This experiment determines, with HSE06@PBE in GPAW, the pressure at which SrZrSnPbO6 (P4/mmm) has a band gap within 0.030 eV of 4.171 eV. Structural relaxation preceded these calculations and was done with PBEsol. The available settings are limited to 0, 2.5, 5 and 7.5 GPa, and each run uses one of these.

Starting at 0 GPa, the calculation yields 3.633 eV. Since the result at the extreme setting was already too low, the search continues on the one remaining side with 2.5 GPa, which gives 3.826 eV.

The last two runs, joined by a straight line, place the target at about 7.0 GPa. At 7.5 GPa, the nearest setting available, the result is 4.175 eV. That lies within the tolerance, and no further runs are needed.